Which of the crystals of space group Pm-3m comes closest to a target density

Which of these 13 crystals of space group Pm-3m has a density of 6.637 g/cm³, give or take 0.200 g/cm³? One candidate at a time, PET-OMAD-S calculations in UPET answer that. Below is the mean atomic mass of each candidate, which is known in advance.

```
candidate  mean atomic mass (u)
YGa3N4                     44.3
HfTi3CN3                   47.0
CaPb3Se4                  122.2
Na8S3O                     24.7
Al4AsN3                    28.1
LuB6                       34.3
LuTi3N4                    46.8
Sc4AsP3                    43.5
Hf4CN3                     96.0
Pb4SeS3                   125.5
Ca3MgO4                    26.1
K4HF3                      26.8
BaSr3F8                    46.0
```

Earlier results for crystals of space group Pm-3m show that those with a higher mean atomic mass mostly have a higher density, which helps guide the choice.

1. I began with LuB6 and got a density of 5.903 g/cm³.
2. The value falls short, so the choice falls on Sc4AsP3, which has a higher mean atomic mass of 43.5 u. It gives 3.898 g/cm³.
3. Against expectation, Sc4AsP3 lands further from the target, which shows that mean atomic mass isn't the only factor. With the last result too low, Hf4CN3 follows (mean atomic mass 96.0 u, which is higher), and it gives 13.780 g/cm³.
4. Based on a straight line through the previous two results, a mean atomic mass of about 58.1 u should do it. That makes HfTi3CN3 (47.0 u) the best choice left, and it gives 7.779 g/cm³.
5. The last two results, joined by a straight line, reach the target at a mean atomic mass of about 37.7 u. So next is YGa3N4, with 44.3 u, giving 6.654 g/cm³.

It falls within the tolerance, so the crystal has been found.